The search looks for the pressure that brings the volume per atom of BaMoO4 (I4_1/a) to 14.740 Å³ within 0.200 Å³, using PBEsol calculations in VASP. Each run must use one of the following settings: 0, 3, 6 and 12 GPa.

Run 1 at 0 GPa: 16.336 Å³. So far the value is too high. Given that pressure lowers the volume per atom, 6 GPa is run next and produces 15.087 Å³.

The direction was right but the step too short. Going further, to 12 GPa, gives 14.183 Å³. No setting meets the tolerance. 6 GPa and 12 GPa are neighbours whose results bracket 14.740 Å³, and the closer of the two is 6 GPa at 15.087 Å³. Linear interpolation places the target near 8.3 GPa.